Our aim is a density of 3.80 g/cm³ for Si4GeC5 (R3m), within 0.01 g/cm³. The setting to vary is the pressure, and each run is a rev-vdW-DF2 calculation in VASP. Runs can be done at 0, 1.5, 3 and 6 GPa, but not at any setting in between or beyond.

At 0 GPa, the first result is 3.76 g/cm³.

The current result is too low. Given that pressure raises the density, the setting 1.5 GPa is the sensible next step, and it yields 3.80 g/cm³.

This lies within the tolerance, and we stop here after two runs.